Setting the volume per atom of WSeS (P-6m2) through the biaxial strain in the (0001) plane

The aim here is to find the biaxial strain in the (0001) plane that gives WSeS (P-6m2) a volume per atom of 17.65 Å³ within 0.04 Å³. All calculations were done with GFN1-xTB in tblite 0.8.0. Only -2.4, -1.6, -0.8 and 0 % can be used as settings.

I started at 0 %, which gives 17.91 Å³.

I found the value to be too high. As stretching a crystal usually gives it more volume, the next setting to try was −0.8 %, and it gave 17.67 Å³.

That is close enough to the target of 17.65 Å³, and no further runs were needed.